At which strain along [001] under uniaxial stress does the band gap of SrSe (rock salt) come to 2.177 eV, within 0.004 eV? I used PBE+D3(BJ) calculations in ABINIT to find out. Only the settings -2.4, -1.2, 0, +1.2 and +2.4 % are open to calculation here.

A first calculation at 0 % gives 2.166 eV. Since the result is too low and one run cannot show the direction, I ran a second calculation at -2.4 %. The result is 2.070 eV. Wrong direction. On the other side, at +2.4 %, the result is 2.188 eV. Since the target falls between the results at 0 % and +2.4 %, the next run was at +1.2 %, between the two. The result is 2.176 eV. I accepted this value, since it lies within the tolerance, and made no further runs. An interpolation between the runs gives about +1.30 % for exactly 2.177 eV.